### A target net spin moment per atom among crystals of space group Im-3m

Problem: which of 11 crystals of space group Im-3m has a net spin moment per atom of 1.703 μB, within 0.060 μB? The net spin moment per atom is calculated with PBEsol in GPAW, one candidate at a time. Earlier calculations give the volume per atom for each candidate, as listed below.

```
candidate  volume per atom (Å³)
Al4CoNi3                   11.7
Fe7W                       11.6
Ti3AlCo4                   12.4
Ti3Fe5                     12.0
Fe5Co3                     11.1
Ta4Co7Ge6                  13.2
Co7Ru                      11.2
Mn3FeIr12                  13.4
Ti3Ru5                     14.0
Ti4Al6Co7                  12.9
Al5Co3                     12.3
```

In earlier results for crystals of space group Im-3m, the volume per atom and the net spin moment per atom mostly move in opposite directions: a larger volume per atom, a smaller net spin moment per atom. This trend guides the search among the candidates.

1. The first candidate is Al4CoNi3. Its net spin moment per atom comes out at 0.102 μB.
2. Since the value is below the target, we move to a smaller volume per atom and take Fe5Co3, whose volume per atom is 11.1 Å³. The result is 2.284 μB.
3. Fitting a straight line to the last two results gives a volume per atom of roughly 11.3 Å³. Of those left, Co7Ru (11.2 Å³) is nearest, and its value is 1.692 μB.

The result is within the tolerance, so this is the crystal that was looked for.